Search over biaxial strain in the (001) plane for a target volume per atom in Nb4N3 (I4/mmm)

We run VASP 6.6.1 with LDA at several values of the biaxial strain in the (001) plane until the volume per atom of Nb4N3 (I4/mmm) lies within 0.02 Å³ of 11.33 Å³. Runs are possible only at -2.4, -1.6, -0.8 and 0 %, and the search therefore stays within this set.

We start at 0 % and obtain 11.48 Å³.

So far the value is too high. We know that stretching a crystal usually gives it more volume. The next run therefore uses −1.6 % and returns 11.20 Å³.

A straight line through the two latest runs points to about −0.86 %. The closest available setting, −0.8 %, returns 11.34 Å³.

With this result inside the tolerance around the target of 11.33 Å³, the search concludes after three runs.